# Minimum direct gap among crystals of space group R3m

Among 11 crystals of space group R3m, which one has a minimum direct gap of 0.17 eV, within 0.04 eV? Calculations with rev-vdW-DF2 in VASP check one candidate at a time.

The table below gives the volume per atom for each candidate. The values come from earlier calculations.

| candidate | volume per atom (Å³) |
|---|---|
| Ga2PCl | 25.5 |
| MoS2 | 17.8 |
| NaGaSeS | 20.4 |
| Ge4SnTe4S | 27.1 |
| Ge2Bi2Te4S | 30.1 |
| ZnSnSeS | 26.1 |
| Zn3HgTe4 | 30.6 |
| Ga2PBr | 26.6 |
| Ga2PI | 28.2 |
| Bi2SeO2 | 20.1 |
| AgBiHN | 15.9 |

Earlier results for crystals of space group R3m show that a larger volume per atom mostly goes with a smaller minimum direct gap. We use this to choose. The calculation for MoS2 comes first. It gives a minimum direct gap of 1.73 eV. The result is above the target. We pick a crystal with a larger volume per atom. This is Zn3HgTe4, at 30.6 Å³. It gives 0.18 eV. This is the crystal we were looking for.